Target: a minimum direct gap of 4.76 eV for Mg2Al3GaO8 (C2/m), to within 0.01 eV. Variable: biaxial strain in the (100) plane. Calculations: r2SCAN, VASP 6.6.1. The calculations used structures previously relaxed with PBE. Calculations are available only at -2.4, -1.6, -0.8 and 0 %.

An initial calculation at 0 % gives 4.56 eV. The value from the first run, taken at the outermost setting, was too low. This left one side of the range open, and −1.6 % was tried next, with the result 4.69 eV. A straight line through the last two runs reaches the target at about −2.46 %. The nearest available setting is −2.4 %, which gives 4.76 eV. This is within the tolerance of the target, and the search ends.

All runs described above are listed below in the order in which they were carried out.

| strain (%) | minimum direct gap (eV) |
|---|---|
| 0 | 4.56 |
| −1.6 | 4.69 |
| −2.4 | 4.76 |